Search of crystals that contain germanium for a specified value of maximum atomic spin moment

This section describes a search among 11 crystals that contain germanium for one whose maximum atomic spin moment equals 0.549 μB, within 0.100 μB. Each candidate is calculated individually with PBE in Quantum ESPRESSO 7.5. The atomic positions and cell parameters were fixed at the result of a preceding relaxation with PBEsol. The table below lists the previously calculated density of states near the Fermi level for each of the candidates.

```
candidate           DOS within 0.2 eV of the Fermi level (states/eV per atom)
Mn2CoNiGe2 (P-6m2)                                                      0.741
Ru4SiGe (P-6m2)                                                         1.276
RuGe2 (I4/mmm)                                                          0.912
CoPt5Si2Ge (Pm)                                                         0.514
Mn2CoAuGe2 (P-6m2)                                                      0.793
MnFe2PtGe2 (P3m1)                                                       0.701
MnNiAuGe (F-43m)                                                        0.569
CrGeTe2 (Pnnm)                                                          0.274
MnGa2GeO6 (P-6m2)                                                       0.126
Mn2CoCuGe2 (P-6m2)                                                      0.691
MnNiRuGe (F-43m)                                                        0.695
```

Previous calculations on crystals that contain germanium show a tendency for the maximum atomic spin moment to be smaller when the density of states near the Fermi level is higher. This tendency informs the choice of the next candidate.

The first candidate is MnFe2PtGe2, whose maximum atomic spin moment comes out as 2.964 μB. As the result is too high, a candidate with a higher density of states near the Fermi level is taken next. For Ru4SiGe (1.276 states/eV per atom), the calculation gives 0.496 μB. With this result the search is complete after two runs. The crystal matches 0.549 μB within the tolerance.